The task here is to find the pressure that brings the mean nearest-neighbour distance of ZrSnPb2O6 (R3m) to 2.070 Å, with a tolerance of 0.001 Å. The answer comes from calculations with LDA using CP2K 2026.2. Calculations are available only at the following settings: 0, 2.5, 5 and 7.5 GPa.

The first run, at 0 GPa, gives 2.087 Å. The value so far is too high. Since pressure usually brings the atoms closer together, the next setting should lie on the side this indicates, so we try 5 GPa. It gives 2.076 Å. If we draw a straight line through the last two results, it meets the target near 7.7 GPa. We run at 7.5 GPa, the closest setting available, and obtain 2.070 Å. This is within the tolerance of the target, so the search ends here.

The following table gathers every run from this section, in the order in which it was performed.

```
pressure (GPa)  mean nearest-neighbour distance (Å)
0                                             2.087
5                                             2.076
7.5                                           2.070
```